The question here is at which biaxial strain in the (0001) plane the c-axis Drude plasma energy of Zr (hcp) reaches 4.312 eV, within 0.008 eV. Calculations with r2SCAN in the unnamed code are used to answer it. The available settings are limited to -1, 0, +1 and +2 %, and no runs are possible between or beyond them.

A first run at 0 % gives 4.274 eV. The value is below the target. With only one run it is not yet clear which direction raises it, so the next run is at −1 %, which gives 4.314 eV. This is within the tolerance, so the search ends here after two runs.